We search for the strain along [001] under uniaxial stress that brings the volume per atom of Si8GeC3 (Cm) to 17.373 Å³, with a tolerance of 0.010 Å³. Each run uses GFN1-xTB in tblite. The choice of settings is limited to -1, 0, +1 and +2 %.

The search begins at 0 %, with a result of 17.171 Å³. It is known that stretching a crystal usually gives it more volume. The value so far is too low, so the next run uses +1 %, with a result of 17.271 Å³.

A straight line through the last two runs reaches the target at about +2.0 %. The nearest available setting is +2 %, which gives 17.371 Å³. This falls within the tolerance. The search is complete after three runs.